**BN (wurtzite): matching a target longitudinal speed of sound by varying the biaxial strain in the (10-10) plane**

The question was at which biaxial strain in the (10-10) plane the longitudinal speed of sound of BN (wurtzite) reached 16.580 km/s, within 0.040 km/s. We answered it with PBEsol calculations in Quantum ESPRESSO. We could run the calculations at -3.6, -2.4, -1.2 and 0 % and at no other settings.

At 0 %, the first run gave 16.093 km/s.
The first run had used the setting at one end of the range. Its result was too low. Only settings on one side were left. The next was -1.2 %. It gave 16.353 km/s.
From the last two runs, a straight line gave about -2.2 %. We took -2.4 %, the closest available. It gave 16.597 km/s.
That fell within the tolerance. No further run was needed.